**Tuning the Poisson's ratio of In4SbP3 (P-43m) through the share of In replaced by Ga**

The aim of this part of the work was to locate the share of In replaced by Ga for which the Poisson's ratio of In4SbP3 (P-43m) equals 0.3251 within a tolerance of 0.0020. The calculations were carried out with MACE-MPA-0 in MACE 0.3.16. Since runs are possible only at 0, 25, 50 and 75 %, the answer is restricted to these values.

The search started from 25 %, which gives a value of 0.3101.
The result lies below the target. Because one run alone does not indicate the direction of change, we carried out a second calculation at 0 %, which yields 0.3251.
This value lies within the tolerance, so the search was complete after two runs.